At which share of Se replaced by Sb does GeSeS (Cc) attain a distance to the site's neighbours of 2.7218 Å within 0.0200 Å? I address this question with PBEsol in VASP. I could only run calculations at 0, 8.33, 12.5 and 25 %, so the answer is restricted to these settings.

I begin at 0 %, where I find 2.3700 Å. My first result, obtained at one limit of the settings, was below the target. With only one direction left to explore, I ran 12.5 % next and obtained 2.6523 Å.

The last step went in the right direction but not far enough, so I continue to 25 %. This gives 2.7137 Å. The result agrees with 2.7218 Å within the tolerance, which concluded the search. In total I made three runs.